I want to find which of 11 crystals of three elements has a maximum atomic spin moment of 7.04 μB, within 0.20 μB. I calculate the maximum atomic spin moment one candidate at a time with PBE+U in VASP.

The volume per atom of each candidate is known from earlier calculations:

| candidate | volume per atom (Å³) |
|---|---|
| Mn2SbO5 (P-1) | 13.39 |
| Ca4V2O7 (Cmce) | 13.13 |
| ZrMnO3 (R-3) | 12.63 |
| Gd3Si2P4 (C2/c) | 21.57 |
| MgNi2F8 (I422) | 11.62 |
| Eu6Ni16Si7 (Fm-3m) | 14.64 |
| GdCoSn4 (Pmma) | 24.26 |
| Mn2Al4O9 (Pbam) | 12.23 |
| RbV4O8 (Cm) | 12.01 |
| MnPdO3 (Pmma) | 11.60 |
| EuTiB3 (P2_1/m) | 12.31 |

Earlier results for crystals of three elements show that those with a larger volume per atom mostly have a larger maximum atomic spin moment. I use this to guide the choice.

I start with Mn2Al4O9, which gives 3.91 μB.

That is too low, so I take a crystal with a larger volume per atom: Gd3Si2P4, with 21.57 Å³. It gives 6.99 μB.

This is the crystal I was looking for.